### Screening crystals of space group Fm-3m that contain oxygen for a crystal with a given elastic constant C12

Among 14 crystals of space group Fm-3m that contain oxygen, we look for an elastic constant C12 of 92.68 GPa, within 3.00 GPa, by computing one candidate at a time with SevenNet-0 in SevenNet 0.13.0. For each candidate, the mean nearest-neighbour distance is known from earlier calculations, as the following table shows.

| candidate | mean nearest-neighbour distance (Å) |
|---|---|
| Ca6SnO8 | 2.2754 |
| ScPb2SbO6 | 2.1854 |
| Sr2HfCrO6 | 2.1298 |
| Sr2InPO6 | 1.9936 |
| La2ScAlO6 | 2.0826 |
| Sr6SnPbO2 | 2.8164 |
| Ba2TiPbO6 | 2.2083 |
| BaSrZr2O6 | 2.2885 |
| TaAlPb2O6 | 2.1261 |
| Ba2TiTaO6 | 2.2075 |
| BaCaSn2O6 | 2.2364 |
| CaTi2SnO6 | 2.1226 |
| BaSrHf2O6 | 2.2589 |
| SrTi2SnO6 | 2.1366 |

The choice of candidates follows a trend seen in earlier results for crystals of space group Fm-3m that contain oxygen. In these, a larger mean nearest-neighbour distance usually comes with a lower elastic constant C12.

The search begins with Sr2InPO6, which yields 101.09 GPa. The value exceeds the target. We therefore choose La2ScAlO6, whose mean nearest-neighbour distance is larger at 2.0826 Å, and obtain 104.54 GPa. The rule of thumb fails for La2ScAlO6, whose result lies further from the target. The mean nearest-neighbour distance alone thus does not determine the result, and we continue. To bring the value down, we move to Sr2HfCrO6, which has a larger mean nearest-neighbour distance (2.1298 Å). Its result is 237.60 GPa. With Sr2HfCrO6, the value moves the wrong way, which shows that factors besides the mean nearest-neighbour distance matter. We proceed with further candidates. A larger mean nearest-neighbour distance should lower the result, so we calculate Sr6SnPbO2, with 2.8164 Å, and find 32.08 GPa. To bring the value up, we move to BaSrZr2O6, which has a smaller mean nearest-neighbour distance (2.2885 Å). Its result is 83.29 GPa. A linear estimate from the last two results places the target near a mean nearest-neighbour distance of 2.1917 Å. The nearest remaining candidate, ScPb2SbO6 with 2.1854 Å, yields 90.61 GPa. The crystal thus meets the target of 92.68 GPa, and no further candidate is needed.